The goal is an estimated Vickers hardness of 9.7 GPa, within 0.4 GPa, among 9 crystals that contain germanium. We calculate candidates one by one with MACE-MPA-0 in MACE. For each candidate, we already know the bulk modulus from previous calculations. The table collects these values.

```
candidate    structure  bulk modulus (GPa)
Ge9Sn              R3m                  69
Ge11C             P3m1                  68
Si3GeC2           P2_1                 143
GeSn3C2             Cm                  91
Si5Ge6Sn            Cm                  69
GeSn       zinc blende                  52
Si3GeSnC5       C222_1                 179
Si7Ge5              Cm                  79
Ge3Sn3N8          Imm2                 189
```

We choose candidates using a trend from earlier results for crystals that contain germanium: where the bulk modulus is higher, the estimated Vickers hardness is mostly higher.

Our first calculation, for Ge11C, yields 5.5 GPa.

Since the value is too low, we try Si3GeC2, which has a higher bulk modulus (143 GPa). It gives 9.9 GPa.

This crystal matches the target of 9.7 GPa, and the search ends.